### Finding a crystal with a given minimum direct gap among films with (100) faces that contain sulfur

The search covers 10 films with (100) faces that contain sulfur, with the goal of a minimum direct gap of 2.37 eV within 0.06 eV. One candidate at a time is calculated with PBEsol, run in GPAW. Earlier calculations provide the mean nearest-neighbour distance for every candidate. These values are collected in the following table.

| candidate | crystal structure | film | mean nearest-neighbour distance (Å) |
|---|---|---|---|
| GePbSeS(100) | Pmn2_1 | 10.2 Å | 2.59 |
| GaInSeS(100) | Pmn2_1 | 3.9 Å | 2.47 |
| ZnCd2S3(100) | C2 | 18.0 Å | 2.37 |
| BaZnSO(100) | Cmcm | 9.8 Å | 2.21 |
| BPS4(100) | I-4 | 10.6 Å | 1.94 |
| Pb6TeSe2S3(100) | C2/m | 19.2 Å | 2.87 |
| Cd3SeS2(100) | Imm2 | 8.4 Å | 2.49 |
| Zn2CdSeS2(100) | I-4m2 | 9.9 Å | 2.35 |
| Zn5SeS4(100) | Imm2 | 7.7 Å | 2.28 |
| SrAgSF(100) | P4/nmm | 6.1 Å | 2.43 |

Earlier results for films with (100) faces that contain sulfur show that those with a larger mean nearest-neighbour distance mostly have a smaller minimum direct gap. This trend guides the choice of the next candidate.

The first calculation, for Zn2CdSeS2(100), yields a minimum direct gap of 1.71 eV. As the result falls short of the target, we turn to a crystal with a smaller mean nearest-neighbour distance, namely Zn5SeS4(100) (2.28 Å), which yields 2.35 eV. The result falls within the tolerance, so this crystal is the one sought, found after two runs.